## Search over biaxial strain in the (001) plane for a chosen volume per atom of Ag (fcc)

Target: a volume per atom of 16.89 Å³ for Ag (fcc), within 0.02 Å³. Calculations with EAM in LAMMPS search over biaxial strain in the (001) plane. Available settings for runs: -3, -2, -1 and 0 %, and none in between.

A first calculation at −3 % yields 16.75 Å³. So far the result is too low, and stretching a crystal usually gives it more volume. The search therefore moves to −2 %: 16.88 Å³. This is within tolerance of the target, 16.89 Å³, and the search ends after two runs.